**On locating a prescribed density of states near the Fermi level among films with (010) faces that contain molybdenum**

The aim is to identify, among 10 films with (010) faces that contain molybdenum, one with a density of states near the Fermi level of 0.97 states/eV per atom within 0.03 states/eV per atom. The candidates are calculated one after the other with PBEsol in Quantum ESPRESSO 7.5.

Values of the mean nearest-neighbour distance are available from earlier calculations for all candidates and are summarised in the following table.

\begin{tabular}{lrrr}
\hline
candidate & crystal structure & film & mean nearest-neighbour distance (Å) \\
\hline
TiCuMo2(010) & – & 9 Å, Cu at the surface & 2.544 \\
NbW2Mo(010) & Cmm2 & 9.0 Å & 2.692 \\
Ti2Cr3Mo5(010) & – & 11 Å, Ti at the surface & 2.571 \\
Li2VMoO4(010) & C2/m & 5.5 Å & 1.921 \\
Hf2TiMoC4(010) & C2/m & 6.3 Å & 2.063 \\
NbW2Mo2(010) & Fmm2 & 6.7 Å & 2.685 \\
V2Cr3Mo5(010) & – & 11 Å, V at the surface & 2.547 \\
Nb2WMo(010) & Cmmm & 6.8 Å & 2.718 \\
W3MoSi8(010) & Immm & 7.8 Å & 2.536 \\
WMo(010) & Cmme & 4.4 Å & 2.562 \\
\hline
\end{tabular}

Among films with (010) faces that contain molybdenum, earlier results indicate that the density of states near the Fermi level is mostly higher where the mean nearest-neighbour distance is larger. The candidates are selected with this in mind. A value of 0.86 states/eV per atom results for Ti2Cr3Mo5(010), the first candidate. To raise the result, a crystal with a larger mean nearest-neighbour distance is required, and NbW2Mo2(010), with 2.685 Å, is selected. It gives 0.99 states/eV per atom. Since this value lies within the tolerance, the crystal is identified as the one that was sought, two runs having been made in all.